The following question is considered: at which biaxial strain in the (0001) plane is a mean nearest-neighbour distance of 2.2134 Å obtained for Ba2LaTaO6 (R-3), within 0.0020 Å? It is answered by calculations with PBEsol in VASP. The settings open to calculation are restricted to 0, +1, +2 and +3 %.

A first calculation is made at 0 %, giving 2.1808 Å. Because the current result is too low and stretching a crystal usually moves its atoms apart, the search proceeds to +2 %. The value found there is 2.2022 Å. From a straight line through the two most recent results, the target is expected at about +3.0 %. At +3 %, the closest setting available, 2.2140 Å is obtained. This value lies within the tolerance of the target, so the search is concluded after three runs.